# Finding the pressure that gives BaSrZr2O6 (P4/mmm) the wanted volume per atom

Goal: the pressure that brings the volume per atom of BaSrZr2O6 (P4/mmm) to 14.556 Å³, within 0.050 Å³. Each run is a calculation with MACE-MPA-0+D3(BJ) in MACE 0.3.16. The calculations can be set up at 0, 3, 6 and 12 GPa, and at no other settings.

At 6 GPa the result is 14.338 Å³. So far the result is too low. It is known that pressure lowers the volume per atom. That points to 3 GPa as the next setting, and it gives 14.584 Å³. This meets the target of 14.556 Å³ within the tolerance, which ends the search.